This page tracks a search among 8 crystals that contain magnesium. The goal is an effective hole mass of 0.356 mₑ, give or take 0.080 mₑ. Candidates are calculated one by one with RPBE in GPAW. Structure relaxation was done separately, with PBEsol.

The table below shows the minimum direct gap for each candidate. These values come from earlier calculations.

| candidate | minimum direct gap (eV) |
|---|---|
| Mg2ZnCdO4 (P3m1) | 1.12 |
| Mg2Pb4TeSe4S (Amm2) | 0.78 |
| MgTa2O6 (P-42_1m) | 3.44 |
| MgZnSe2 (R3m) | 1.85 |
| MgPb2SeS2 (P-3m1) | 0.98 |
| MgS (rock salt) | 3.92 |
| MgCd4O5 (I-4) | 0.41 |
| Mg4Hf2SiGeN8 (P1) | 3.01 |

Earlier results for crystals that contain magnesium show a trend. Those with a larger minimum direct gap mostly have a larger effective hole mass. We use this to guide the choice.

The first candidate is Mg2ZnCdO4. Its effective hole mass comes out as 1.190 mₑ.

Since the value is too high, we look for a smaller minimum direct gap. MgCd4O5 has 0.41 eV. It gives 0.325 mₑ.

This crystal matches the target within the tolerance. The search is done.